### Selecting one of the films with (110) faces that contain palladium by its maximum atomic spin moment

Which of the 13 films with (110) faces that contain palladium has a maximum atomic spin moment within 0.1 μB of 0.8 μB? I calculated the candidates in turn with PBEsol, using VASP.

The table below gives the density of states near the Fermi level of the candidates, taken from earlier calculations.

| candidate | crystal structure | film | DOS within 0.2 eV of the Fermi level (states/eV per atom) |
|---|---|---|---|
| Mn2CoPd(110) | P4/mmm | 4.1 Å | 1.1 |
| Ni6PdPt(110) | – | 8 Å, Pt at the surface | 1.8 |
| Mn2FeCuPd2Si2(110) | – | 8 Å, Cu at the surface | 0.5 |
| Co5Pd(110) | P4/mmm | 5.4 Å | 1.4 |
| Fe3Co5Pd2(110) | – | 10 Å, Pd at the surface | 0.9 |
| FePd(110) | P4/mmm | 5.7 Å | 1.0 |
| Co2Pd(110) | I4/mmm | 5.5 Å | 1.1 |
| InNi6Pd(110) | – | 8 Å, In at the surface | 1.5 |
| Co3PdPt2(110) | – | 11 Å, Pd at the surface | 1.3 |
| MnCoNiPd(110) | – | 8 Å, Co at the surface | 1.1 |
| FePdRh2(110) | – | 8 Å, Fe at the surface | 1.4 |
| Mn2NiPd(110) | P4/mmm | 8.1 Å | 0.6 |
| NiPd(110) | – | 8 Å, Ni at the surface | 1.7 |

For films with (110) faces that contain palladium, previous results indicate that the density of states near the Fermi level and the maximum atomic spin moment tend to move in opposite directions: where the density of states near the Fermi level is higher, the maximum atomic spin moment is mostly smaller. This informs the order of candidates.

1. The first candidate is Co5Pd(110), with a calculated maximum atomic spin moment of 1.9 μB.
2. The value is too high. Moving to a higher density of states near the Fermi level, the next candidate was Ni6PdPt(110), with 1.8 states/eV per atom, and it gave 0.8 μB.

The result agrees with 0.8 μB, which identifies this crystal as the one sought.